At which biaxial strain in the (001) plane does the volume per atom of Na6WSnO8 (P2) come to 12.260 Å³, within 0.040 Å³? Calculations with PBEsol in the unnamed code answer this. Keep in mind that calculations are possible at -1.2, 0, +1.2 and +2.4 % only.

Starting at -1.2 %, the result is 12.014 Å³.

So far the result is too low, and it is known that stretching a crystal usually gives it more volume. The search therefore continues with 0 % and obtains 12.256 Å³. That is close enough to 12.260 Å³: 0 % gives 12.256 Å³, and two runs were needed.